Search among crystals of space group C2/m for a crystal with a set band gap

Among 15 crystals of space group C2/m, a crystal with a band gap of 4.726 eV, within 0.200 eV, is sought. Candidates are calculated one after the other with LDA in Quantum ESPRESSO. Prior to these calculations, all structures were relaxed with PBEsol. The following table gives the mean atomic mass, already known, for each candidate.

\begin{tabular}{lr}
\hline
candidate & mean atomic mass (u) \\
\hline
AlGaAg2O4 & 47.06 \\
Zr2Hf5C7 & 82.78 \\
Li2AlGaO4 & 21.82 \\
S & 32.06 \\
NaIn2AgS4 & 61.09 \\
Y2Si2O7 & 31.45 \\
Ni3Pt2 & 113.25 \\
GaIn2Cu3O6 & 48.83 \\
Ti2NbN3 & 38.44 \\
Se & 78.97 \\
Ga2O3 & 37.49 \\
Sc2GaIn3N6 & 49.01 \\
TaAlO4 & 45.32 \\
Sr2HfTiO6 & 49.76 \\
NaAgH2F4 & 26.11 \\
\hline
\end{tabular}

The selection is guided by a trend seen in earlier results for crystals of space group C2/m: where the mean atomic mass is higher, the band gap is mostly smaller.

1. A first calculation was made for Ni3Pt2, giving 0.000 eV.
2. Since the result was too low, GaIn2Cu3O6 was chosen next for its lower mean atomic mass of 48.83 u. A value of 0.478 eV was obtained.
3. The value is too low. The search moves to a lower mean atomic mass. For NaAgH2F4, with 26.11 u, the result is 2.190 eV.
4. To bring the result up, a candidate with a lower mean atomic mass is needed. The next calculation is for Li2AlGaO4, with a mean atomic mass of 21.82 u, and gives 4.778 eV.

This crystal is therefore taken to be the one sought, and the search is concluded after four runs.